The task is to find, among 13 crystals that contain indium, a crystal whose mean nearest-neighbour distance is 2.49 Å to within 0.02 Å. The mean nearest-neighbour distance is computed with PBEsol in GPAW, one crystal after another.

Below is the mean atomic mass of each candidate, known before the search starts.

\begin{tabular}{lr}
\hline
candidate & mean atomic mass (u) \\
\hline
Y2GaInSe6 (P-6m2) & 83.62 \\
Nb6InTl (Pm-3) & 109.58 \\
Al5In3Bi2Sb4P2 (Cm) & 90.39 \\
Cs2NaInF6 (Fm-3m) & 51.76 \\
Li3In (Fm-3m) & 33.91 \\
Zr2InCoAu (Cmmm) & 110.63 \\
InAg (WC type) & 111.34 \\
Al2GaInSb4 (P3m1) & 90.69 \\
GaIn3Sb4 (Pmm2) & 112.65 \\
Sc3AlIn2N6 (Cm) & 39.63 \\
Ga3InAs4 (P-4m2) & 77.96 \\
AlGa2InSb4 (P222\_1) & 96.04 \\
In2S3 (Cc) & 65.16 \\
\hline
\end{tabular}

Earlier results for crystals that contain indium show that those with a higher mean atomic mass mostly have a larger mean nearest-neighbour distance. We use this to decide which candidate to try next.

1. The first calculation, for Zr2InCoAu, gives 2.66 Å.
2. The value exceeds the target, so Al5In3Bi2Sb4P2, with a lower mean atomic mass of 90.39 u, comes next and gives 2.57 Å.
3. Drawing a straight line through the last two results, we expect the target at a mean atomic mass of roughly 72.40 u. We take Ga3InAs4 (77.96 u) and obtain 2.49 Å.

So this is the crystal we were looking for.